Screening crystals of three elements by elastic constant C44

Task: among 11 crystals of three elements, find one with an elastic constant C44 of 93.4 GPa, within 3.0 GPa. I compute one candidate at a time, using MACE-MPA-0+D3(BJ) in MACE.

From previous calculations, the candidates have the following mean nearest-neighbour distances:

| candidate | structure | mean nearest-neighbour distance (Å) |
|---|---|---|
| In2SeS | P3m1 | 2.597 |
| SnSiO4 | F-43m | 1.668 |
| SiGe5N8 | R-3m | 1.905 |
| LuGaO3 | R32 | 2.054 |
| SnPbI6 | R3 | 2.944 |
| MgZnSe2 | P3m1 | 2.494 |
| ScGaO3 | R3c | 1.966 |
| Cs2GeI6 | Fm-3m | 3.074 |
| Bi2TeSe | P3m1 | 3.015 |
| GaAlN2 | P3m1 | 1.908 |
| ScAl3O6 | R-3 | 1.877 |

Previous results for crystals of three elements link mean nearest-neighbour distance and elastic constant C44. Those with a larger mean nearest-neighbour distance mostly have a lower elastic constant C44, and I choose on that basis.

I begin with SiGe5N8 and get an elastic constant C44 of 155.0 GPa. The result is above the target, so the next pick has a larger mean nearest-neighbour distance. That is In2SeS, with 2.597 Å, and it gives 9.5 GPa. Linear estimate: the target lies near a mean nearest-neighbour distance of 2.198 Å. The closest remaining candidate is LuGaO3 (2.054 Å), which gives 69.6 GPa. Too low a result was obtained, and the next candidate, GaAlN2, was picked for its smaller mean nearest-neighbour distance of 1.908 Å. Its result is 91.7 GPa. This crystal fits, which ends the search.